Calculations with MACE-MPA-0 in MACE are used to find at which strain along [100] under uniaxial stress the transverse strain of La2ScAlO6 (I4/m) comes to 0.55 %, within 0.05 %. Runs could be performed at -2, -1, +1 and +2 % and at no other settings.

At −1 %, the first run yields 0.26 %.

The value so far was too low. Since a crystal that is stretched in one direction usually shrinks across it, the next run moved to −2 %, which gave 0.54 %.

Since this is within the tolerance of the target value, the search was complete after two runs.